## The hunt through crystals that contain gallium for a given volume per atom

One by one, 15 crystals that contain gallium can be calculated with PBE in Quantum ESPRESSO. The question is which of them has a volume per atom of 13.82 Å³, within 0.90 Å³. What is known in advance is the mean atomic mass of each candidate, given in the following table.

```
candidate           mean atomic mass (u)
AlGaO3 (R32)                        28.9
Ga2InN3 (P6_3mc)                    49.4
GaAlP2 (P-4m2)                      39.7
GaIn7Sb7As (R3m)                   112.5
YScGaN3 (P3m1)                      40.9
GaCd3N (Pm-3m)                      84.2
YSc2GaN4 (R3m)                      38.1
GaIn2N3 (P-3m1)                     56.9
GaBi (NiAs type)                   139.4
Ga3AlAs4 (P-43m)                    67.0
Al2GaBN4 (Pm)                       23.8
Al2GaInN4 (P3m1)                    36.8
GaPb4 (I4/mmm)                     179.7
Y6GaInN8 (C2/m)                     51.9
Al2GaInSb4 (I-42m)                  90.7
```

The search is guided by earlier results for crystals that contain gallium, in which a higher mean atomic mass usually came with a larger volume per atom.

1. The first candidate is GaCd3N, with a volume per atom of 19.98 Å³.
2. Since the result is too high, the search turns to Y6GaInN8, whose mean atomic mass is lower at 51.9 u. Its result is 13.90 Å³.

The value lies within the tolerance, which makes this crystal the answer to the search.